The goal is the pressure that brings the mean nearest-neighbour distance of SrCaZr2O6 (P4/mmm) to 2.204 Å, with a tolerance of 0.003 Å. The runs use rigid-ion Morse in LAMMPS 22 Jul 2025. For this question, the workflow performs runs at 0, 5, 10, 15 and 20 GPa and at no intermediate setting.

The first run, at 0 GPa, gives 2.239 Å. The value so far is too high. Since pressure usually brings the atoms closer together, the search moves to 10 GPa, which gives 2.203 Å. This value falls within the tolerance, and the search concludes.